**Solution: the biaxial strain in the (110) plane needed for a given band gap of ZrO2 (P4_2/nmc)**

Problem: find the biaxial strain in the (110) plane for which the band gap of ZrO2 (P4_2/nmc) is 4.960 eV, within 0.001 eV. Method: calculations with mBJ, carried out in VASP 6.6.1. All crystal structures had first been relaxed with PBE, and the calculations start from these. Keep in mind that the crystal can be computed at -3.6, -2.4, -1.2 and 0 % only.

At -3.6 %, the first calculation gives 4.808 eV. Next comes -2.4 %, which gives 4.910 eV. It is chosen because the first run, made at the extreme setting, gave a value that was too low, so only settings on the opposite side are left to try. The direction was right, the step too short. A run at 0 %, further in the same direction, gives 4.963 eV. The target lies between the results at -2.4 % and 0 %, so the next run is at -1.2 %, between the two. It gives 4.960 eV. Since this value lies within the tolerance, no further run is needed.